**In-plane stress of Si3Ge4Sn3 (Cm) as a function of biaxial strain in the (100) plane**

Below, the biaxial strain in the (100) plane is varied for Si3Ge4Sn3 (Cm) until its in-plane stress lies within 0.20 GPa of 0.76 GPa. The calculations were done in tblite with GFN1-xTB. Keep in mind that runs exist for -1.6, -0.8, +0.8 and +1.6 % only.

The first run, at +1.6 %, gives 1.76 GPa.

Given that the value is too high and that more stretching needs more tensile stress, the appropriate next setting is +0.8 %. It yields 0.88 GPa.

Since this is within the tolerance, the search is complete.